The question for Zn2CdS3 (P3m1) is at which biaxial strain in the (0001) plane its strain normal to the plane reaches 0.82 %, within 0.10 %. We answer it with PET-OMat-S calculations in UPET 0.3.1. The available settings are -1.6, -0.8, +0.8 and +1.6 %, and any answer must come from this list.

The first run, at -0.8 %, gives 0.50 %. Our current value was too low. Physics helps here: a crystal that is stretched in a plane usually gets thinner across it. That fixes the side of the next setting, -1.6 %, and the run there gave 1.02 %. The search ends without a match. The target, 0.82 %, falls between the results for the neighbouring settings -1.6 % and -0.8 %, and both lie outside the tolerance. We report -1.6 %, with 1.02 %, as the closest. A linear interpolation suggests the target would be reached at about -1.29 %.